Screening films that contain silicon for a target surface energy

Which of 12 films that contain silicon has a surface energy of 1.09 J/m², to within 0.04 J/m²? To answer this, the surface energy is calculated for one candidate at a time, with PBEsol in GPAW 26.7.0.

Each candidate's mean nearest-neighbour distance, known from earlier work of this kind, is given in the table that follows.

| candidate | crystal structure | film | mean nearest-neighbour distance (Å) |
|---|---|---|---|
| Ti2SiGe(010) | P-6m2 | 5.2 Å | 2.5122 |
| SnSiO4(100) | P-42_1m | 8.9 Å | 1.8021 |
| Si3Ge2C(11-20) | P3m1 | 9.1 Å | 2.1451 |
| SiGe5C6(10-10) | P31m | 9.5 Å | 1.7248 |
| Mn2Co2SiGe(11-20) | P-6m2 | 6.0 Å | 2.3720 |
| TiSiGe(100) | Fdd2 | 6.1 Å | 2.5133 |
| Si4GeC(11-20) | P3m1 | 7.3 Å | 2.1172 |
| Ru2SiGe(110) | P4/mmm | 4.2 Å | 2.4758 |
| ZrSi(001) | Cmcm | 13.1 Å | 2.5626 |
| TiPdSi2(010) | P2_1/m | 3.5 Å | 2.4547 |
| HfTiSi2(010) | P2_1/m | 5.5 Å | 2.4839 |
| VPtSi(10-10) | P6_3/mmc | 10.9 Å | 2.4170 |

Earlier results for films that contain silicon show that those with a larger mean nearest-neighbour distance mostly have a higher surface energy. This guides the choice of the next candidate.

The first candidate is SiGe5C6(10-10), whose surface energy comes out as 1.03 J/m².

As the result lies below the target, the next choice is Si4GeC(11-20), with a larger mean nearest-neighbour distance of 2.1172 Å. It gives 1.22 J/m².

Assuming a straight line through the last two results gives an estimated mean nearest-neighbour distance of 1.8487 Å. Of the candidates still open, SnSiO4(100), with 1.8021 Å, is closest. It gives 1.09 J/m².

This crystal is therefore the one we were looking for, and no further candidates need checking.